The aim is to find a crystal among 10 crystals with the wurtzite structure whose band gap is 1.05 eV, accurate to 0.20 eV. Candidates are run one at a time with G0W0@LDA in ABINIT. For the structures, we used geometries relaxed with PBE.

We already have the mean atomic mass for all the candidates. It is given in the table below.

```
candidate  mean atomic mass (u)
BN                        12.41
CuBr                      71.72
CdSe                      95.69
GaP                       50.35
MgTe                      75.95
InP                       72.90
BAs                       42.87
SnC                       65.36
GaN                       41.87
AlN                       20.49
```

For crystals with the wurtzite structure, previous results suggest that the band gap is usually smaller when the mean atomic mass is higher. This steers the search.

1. For BAs, the first candidate, the calculated band gap is 1.77 eV.
2. This is above the target, so we move to a crystal with a higher mean atomic mass, namely GaP (50.35 u), which gives 1.96 eV.
3. Against the rule of thumb, GaP ends up further from the target. The mean atomic mass is therefore only part of the picture, and the search continues. Since the value is too high, a crystal with a higher mean atomic mass comes next. That is SnC, at 65.36 u, and it yields 1.42 eV.
4. From a straight line through the last two results, the mean atomic mass we want is about 75.64 u. The nearest remaining candidate is MgTe (75.95 u), giving 3.41 eV.
5. For MgTe, the result moves away from the target, which the rule of thumb did not lead us to expect. Other factors besides the mean atomic mass must play a part, so the search goes on. Since the value is too high, a crystal with a higher mean atomic mass comes next. That is CdSe, at 95.69 u, and it yields 1.05 eV.

This crystal is the one sought, which ends the search after five runs.